Among 11 crystals that contain indium, one with a band gap of 0.71 eV, within 0.04 eV, was sought. Candidates were calculated one after another with LDA (VWN) in FLEUR. The calculations used structures relaxed beforehand with PBE+D3(BJ).

The candidates and their known mean atomic masses are listed below.

```
candidate   structure  mean atomic mass (u)
In4Se3S           R3m                  91.0
GaInS2            R3m                  62.2
LiInPCl           R3m                  47.0
InAgCl4          C2/m                  60.7
Ga3InSe2S2       P3m1                  68.3
InP            P4/nmm                  72.9
InSbTeSe2         R3m                 104.4
In2Te3           R-3m                 122.5
InAuI4          P-3m1                 136.6
InSbSe3           R3m                  94.7
InAuBr4          C2/m                 105.2
```

Earlier results for crystals that contain indium showed that those with a higher mean atomic mass mostly had a smaller band gap. This trend guided the choice of candidates. The first calculation, for In2Te3, returned 0.00 eV. The result lay below the target. The next candidate, In4Se3S, had a lower mean atomic mass (91.0 u) and gave 0.00 eV. Since the value fell short of the target, LiInPCl was chosen for its lower mean atomic mass of 47.0 u. Its result was 0.89 eV. A straight line through the last two results put the target at a mean atomic mass of about 55.9 u. Of the remaining candidates, InAgCl4 came nearest (60.7 u) and gave 1.57 eV. For InAgCl4, the value went the wrong way despite the rule of thumb. The mean atomic mass alone did not decide the outcome, and the search went on. Since the value exceeded the target, Ga3InSe2S2 was chosen for its higher mean atomic mass of 68.3 u. Its result was 0.70 eV. It matched 0.71 eV within the tolerance, which identified it as the crystal looked for. The search took five runs.